Setting the width of the top valence band of PbS (rock salt) by isotropic strain

We want the isotropic strain at which PbS (rock salt) has a width of the top valence band of 3.10 eV, give or take 0.03 eV. I used LDA in the unnamed code to find it. The runs are limited to 0, +1.5, +2, +2.5 and +3 %.

The first run, at 0 %, gives 3.78 eV. My first run sat at the very end of the available settings. Its value came out too high. So the search can only move in one direction. I ran +2 % next. The result is 3.32 eV.

A linear estimate through the last two runs points to about +2.96 %. +3 % is the nearest setting available, and it gives 3.11 eV. This is close enough to 3.10 eV. The search ends after three runs.